For CaBr2 (rutile), the pressure is varied until the lattice parameter c equals 4.3323 Å within 0.0060 Å. Each run uses MACE-MPA-0 in MACE 0.3.16. Only the settings 0, 1, 2 and 3 GPa are accessible to the calculations.

The first run, at 0 GPa, gives 4.3861 Å. The current value is too high. Since pressure usually shortens the lattice parameters, the next run moves to 1 GPa, which gives 4.3358 Å. This is within the tolerance of the target, and the search stops after two runs.